Adjusting share of Te replaced by Se to reach a chosen volume per atom in MoTe2 (P6_3/mmc)

This search varies the share of Te replaced by Se for MoTe2 (P6_3/mmc). The target volume per atom is 23.126 Å³, within 0.300 Å³. Each run is a calculation with rev-vdW-DF2 in Quantum ESPRESSO 7.5. Runs are possible only at 0, 25, 50, 75 and 100 %.

Start at 100 %. The run gives 20.558 Å³. The value from the first run is too low. That run used an extreme setting, so only one direction is left. We take 75 % next. The result is 21.743 Å³. From the last two runs, a straight line puts the target at about 46 %. At 50 %, the closest setting, the run gives 22.917 Å³. This matches 23.126 Å³ within the tolerance. The search stops after three runs.